We look for the crystal among 10 films that contain silicon whose minimum direct gap is 1.21 eV, within 0.20 eV, and calculate the minimum direct gap of one candidate at a time with r2SCAN in VASP 6.6.1. Earlier calculations give the mean nearest-neighbour distance of each candidate, as the table below lists.

| candidate | crystal structure | film | mean nearest-neighbour distance (Å) |
|---|---|---|---|
| ZrSiO4(110) | I4_1/amd | 9.4 Å | 1.715 |
| Si2GeSnC2(100) | I-4m2 | 3.5 Å | 1.954 |
| CdSiTeC(11-20) | R3m | 7.8 Å | 2.067 |
| HfSiC2(11-20) | R3m | 9.9 Å | 1.927 |
| SiO2(110) | C222_1 | 13.1 Å | 1.590 |
| ZnSiO3(11-20) | R3m | 11.0 Å | 1.748 |
| ZrSiC2(10-10) | P6_3mc | 14.2 Å | 1.942 |
| MgSiO3(11-20) | R3c | 4.8 Å | 1.770 |
| ThSiO4(110) | I4_1/amd | 5.0 Å | 1.755 |
| SnSiO4(100) | Pmn2_1 | 5.9 Å | 1.760 |

The choice follows a trend from earlier results for films that contain silicon: those with a larger mean nearest-neighbour distance mostly have a smaller minimum direct gap.

The search starts with ZrSiC2(10-10), whose minimum direct gap comes out at 0.40 eV.

Too low, so we pick a crystal with a smaller mean nearest-neighbour distance. The choice is HfSiC2(11-20), at 1.927 Å, which gives 1.16 eV.

This crystal is the one the search looks for, so the search ends.